## Finding the biaxial strain in the (001) plane that gives ZnCd2S3 (I-4m2) a target mean nearest-neighbour distance

This entry searches for the biaxial strain in the (001) plane at which ZnCd2S3 (I-4m2) has a mean nearest-neighbour distance of 2.470 Å, within 0.003 Å. All runs use Stillinger-Weber in LAMMPS 22 Jul 2025. Runs are available only at -3, -1.5, 0, +1.5 and +3 %.

Starting at -1.5 % gives 2.428 Å. Current value: too low. It is known that stretching a crystal usually moves its atoms apart. That points to 0 %, which gives 2.442 Å. By a straight line through the last two results, the target lies near +3.0 %. So the next run is at +3 %. It gives 2.471 Å. This meets the target of 2.470 Å. No further runs.